Which of 15 crystals of space group Fm-3m has a longitudinal speed of sound of 5.668 km/s, within 0.090 km/s? To answer this, we calculate the longitudinal speed of sound with MACE-MPA-0 in MACE, one candidate at a time. Earlier calculations already give the volume per atom of each candidate, as listed in the table below.

```
candidate  volume per atom (Å³)
Ba2TaRuO6                13.830
Sr2LiReO6                12.494
Li6MnCl8                 18.888
Ba2GaOsO6                13.367
Ba2LiReO6                13.976
Sr2TiGeO6                11.759
LiHf2BiO6                13.784
Ca2TiTaO6                12.435
Sr2HfSiO6                11.805
CsLaTa2O6                13.788
Ca2LiReO6                11.647
Sr2RuSnO6                13.340
Ba2SnPbO6                15.521
K2TaRuO6                 12.668
Sr2SnPbO6                14.845
```

Among crystals of space group Fm-3m, earlier results show a general pattern: where the volume per atom is larger, the longitudinal speed of sound is mostly lower. This helps guide the search.

1. For the first candidate, Sr2SnPbO6, the longitudinal speed of sound is 5.204 km/s.
2. As the value falls short of the target, a crystal with a smaller volume per atom is chosen next. This is Ba2LiReO6, at 13.976 Å³, and the result is 4.373 km/s.
3. The result for Ba2LiReO6 moved away from the target, against the rule of thumb. So the volume per atom is not all that counts. The search continues. As the value falls short of the target, a crystal with a smaller volume per atom is chosen next. This is Sr2TiGeO6, at 11.759 Å³, and the result is 7.561 km/s.
4. A straight line through the last two results puts the target at a volume per atom of about 13.075 Å³. Of the remaining candidates, Sr2RuSnO6 comes nearest, with 13.340 Å³, and gives 6.241 km/s.
5. Joining the last two results with a straight line points to a volume per atom near 14.026 Å³. The closest remaining candidate is Ba2TaRuO6, at 13.830 Å³, which yields 5.700 km/s.

This matches the target within the tolerance, so this crystal is the one we were looking for.